Goal: a density of 5.941 g/cm³ (tolerance 0.020 g/cm³) for CdSnSeS (P4/mmm), by adjusting the pressure. Method: SevenNet-0 in SevenNet. In this setup, runs are possible only at 0, 1, 2, 3 and 4 GPa.

I started at 0 GPa and obtained 5.837 g/cm³. The last value was too low. Because pressure raises the density, I chose 1 GPa for the next run, and it gave 5.937 g/cm³. The result lies within the tolerance of the target, so no further runs are needed.